At which strain along [0001] under uniaxial stress does the volume per atom of AlGa5N6 (R3) come to 11.14 Å³, within 0.01 Å³? We settle this by calculations with PBEsol in VASP 6.6.1. Calculations are available only at the following settings: -1, -0.5, 0, +0.5 and +1 %.

At -0.5 %, the first run gives 11.18 Å³.

The value so far is too high. Since stretching a crystal usually gives it more volume, the next setting to try is -1 %, which gives 11.14 Å³.

This is within the tolerance, so -1 %, with 11.14 Å³, answers the question after two runs.